Among 12 crystals of space group R-3m that contain silicon, the aim was to find one with a formation energy of −0.32 eV/atom, within 0.02 eV/atom. Each candidate was calculated separately with r2SCAN in GPAW. Before the search began, the mean atomic mass of each candidate was known. It is given below.

```
candidate   mean atomic mass (u)
AlFe6Si                    48.77
Y4HfSi3O14                 38.29
NbWSi2                     83.23
CoRuSi4                    45.39
NiPtSi4                    61.02
CoNiSi4                    38.33
TaVSi2                     72.02
NbVSi2                     50.00
Mo2SiC                     58.00
Ta2SiC                    100.50
V2SiC                      35.49
Nb2SiC                     56.48
```

For crystals of space group R-3m that contain silicon, earlier results had shown that a higher mean atomic mass mostly went with a higher formation energy. The next candidate was chosen with this in mind.

1. I started with Mo2SiC, which gave −0.07 eV/atom.
2. Because the result was too high, the search turned to a lower mean atomic mass. NbVSi2, with a mean atomic mass of 50.00 u, gave −0.12 eV/atom.
3. This was too high, so a crystal with a lower mean atomic mass was chosen next: CoRuSi4, whose mean atomic mass was 45.39 u. It gave −0.32 eV/atom.

This crystal was therefore the one sought, found after three runs.